Gd2WSiO8 (I-4): setting the lattice parameter a by changing the pressure

For Gd2WSiO8 (I-4), the pressure is changed until the lattice parameter a is 5.01 Å, within 0.01 Å. All runs are done with PBEsol in VASP. Only the values 0, 2, 4 and 8 GPa can be sampled in the calculations.

A first run at 2 GPa yields 5.06 Å. The value is too high at this point. We moved to 8 GPa, since pressure usually shortens the lattice parameters. The new value is 5.01 Å. This is within the tolerance of the target. The search ends here.